Search over biaxial strain in the (0001) plane for a target volume per atom in Ni2CuSn (P3m1)

The target is a volume per atom of 13.033 Å³ for Ni2CuSn (P3m1), with a tolerance of 0.030 Å³. We vary the biaxial strain in the (0001) plane and compute each setting with PBE in the unnamed plane-wave code. We restrict the calculations to the settings -4.5, -3, -1.5 and 0 %, since the setup admits no others.

We begin with a run at 0 %. It gives 13.492 Å³. The current value is too high. Since stretching a crystal usually gives it more volume, the search moves to −3 %, which gives 13.026 Å³. This lies within the tolerance, and the search ends after two runs.